Pressure as a route to a target density in GaBP2 (P-4m2)

Calculations with PBEsol in VASP serve to find the pressure that brings the density of GaBP2 (P-4m2) to 3.96 g/cm³, to within 0.01 g/cm³. Calculations are available only at 0, 1.5, 3 and 4.5 GPa, so the answer must be chosen from these settings.

The search begins at 1.5 GPa with a value of 3.87 g/cm³. The value so far is too low. Since pressure raises the density, the next run uses 3 GPa, which gives 3.92 g/cm³. From a linear estimate based on the last two runs, the target should lie near 4.2 GPa. The run at 4.5 GPa, the nearest available setting, gives 3.96 g/cm³. With this result inside the tolerance, the search stops.

The table below lists all runs described above, in the order in which they were performed.

| pressure (GPa) | density (g/cm³) |
|---|---|
| 1.5 | 3.87 |
| 3 | 3.92 |
| 4.5 | 3.96 |